Minimum optical phonon frequency of MgO (wurtzite) as a function of strain along [0001] under uniaxial stress

Calculations with r2SCAN in the unnamed code are used to find the strain along [0001] under uniaxial stress that brings the minimum optical phonon frequency of MgO (wurtzite) to 197.25 cm⁻¹ within 0.60 cm⁻¹. Calculations are available only at the following settings: 0, +0.8, +1.6 and +2.4 %.

At +2.4 %, the initial run gives 185.67 cm⁻¹. The first run used the setting at one end of the available range, and its result was too low. Only settings on one side therefore remain, and the next run uses +0.8 %. It gives 193.24 cm⁻¹.

The linear estimate based on the last two runs is approximately -0.05 %. The closest setting that can be used is 0 %, and it yields 197.52 cm⁻¹. This satisfies the tolerance, and the search is concluded.